Among 10 crystals of space group Pm, we seek one whose effective hole mass is 0.992 mₑ, to within 0.040 mₑ. Each candidate is calculated in turn with PBE, using GPAW 26.7.0. All structures entered the calculations in the form obtained from an earlier relaxation with PBEsol.

We begin from the values of minimum direct gap found in earlier calculations, which are given for each candidate in the table.

```
candidate,minimum direct gap (eV)
MgScGaSnN4,1.30
ZnAl2SiN4,2.47
MgZn2CdSe4,1.32
YAlGa2P4,1.18
MgZn2CdTe4,1.29
Zn3CdO4,0.36
Si3Ge3N8,3.42
YAlGa2N4,1.89
ZnAl2SnN4,0.82
ZnAl2GeN4,1.57
```

Earlier results for crystals of space group Pm show that those with a larger minimum direct gap mostly have a larger effective hole mass as well. This guides the choice of the next candidate.

The search starts at Si3Ge3N8, whose calculated effective hole mass is 1.290 mₑ. Since the value is too high, the next candidate should have a smaller minimum direct gap. We choose ZnAl2SiN4 (2.47 eV), which gives 0.960 mₑ. The result matches the target of 0.992 mₑ within the tolerance, so this is the crystal we were looking for.